### A search among crystals that contain yttrium for a chosen maximum zone-centre phonon frequency without LO shift

The question was which of 14 crystals that contain yttrium has a maximum zone-centre phonon frequency without LO shift of 281 cm⁻¹, within 20 cm⁻¹. The maximum zone-centre phonon frequency without LO shift had to be calculated with MACE-MPA-0 in MACE for one candidate at a time. The following table gives the mean nearest-neighbour distance of the candidates, taken from earlier calculations.

| candidate | structure | mean nearest-neighbour distance (Å) |
|---|---|---|
| Y2Pt2SbAs | R3m | 2.79 |
| YGa2In3N6 | P3m1 | 2.29 |
| YTiTa2O8 | C2 | 1.98 |
| Y2SeC | R-3m | 2.65 |
| LaYRu4As4 | C2/m | 2.60 |
| LuYAl2O6 | P4/mmm | 1.99 |
| Y2Mg3Bi4 | P-43m | 3.02 |
| YIn3N4 | R-3m | 2.37 |
| Y2AlGa2N5 | I4mm | 1.99 |
| YGa3N4 | Cmmm | 2.14 |
| YCu2PS2 | I4/mmm | 2.49 |
| Y2ScGaO6 | R3 | 2.11 |
| YWO4 | Cmmm | 2.04 |
| Y4MgP4O | P-43m | 2.29 |

In earlier results for crystals that contain yttrium, the mean nearest-neighbour distances and maximum zone-centre phonon frequencies without LO shift mostly move in opposite directions, a larger mean nearest-neighbour distance going with a lower maximum zone-centre phonon frequency without LO shift. I used this when choosing among the candidates.

The first candidate was YGa2In3N6, for which the maximum zone-centre phonon frequency without LO shift came out as 533 cm⁻¹. The result being too high, the next candidate was LaYRu4As4, which has a larger mean nearest-neighbour distance (2.60 Å). It gave 253 cm⁻¹. From a linear estimate through the last two results, a mean nearest-neighbour distance of about 2.57 Å would be needed. The nearest candidate left was YCu2PS2, at 2.49 Å, giving 286 cm⁻¹. This crystal is therefore the one sought, found after three runs.